The band gap of GaN (wurtzite) should come to 2.838 eV, within 0.020 eV. Calculations in GPAW with TASK show at which biaxial strain in the (0001) plane this happens. All structures were relaxed with PBEsol before these calculations. Runs are possible only at 0, +1, +2 and +3 %.

At 0 %, the first result is 3.129 eV. The opening run takes an extreme setting. Its value comes out too high, so only the settings on one side stay in play. Next is +1 %, which gives 3.003 eV.

The last two runs, joined by a straight line, point to about +2.3 %. The next run, at +2 %, the nearest available setting, gives 2.840 eV. This meets the target of 2.838 eV within the tolerance, and the search stops.